At which strain along [100] under uniaxial stress does the mean nearest-neighbour distance of Na5LiF6 (C2/m) come to 2.2542 Å, within 0.0007 Å? PBE calculations in VASP were used to find out. Runs were possible only at -1.5, -1, -0.5 and 0 %.

A first calculation at 0 % returned 2.2626 Å. It was known that stretching a crystal usually moves its atoms apart. As the current value was too high, the search moved to −0.5 %, which gave 2.2583 Å. A linear estimate from the last two results put the target at about −0.98 %. The run was made at −1 %, the closest setting, and gave 2.2541 Å. That value lay within the tolerance, and the search was closed.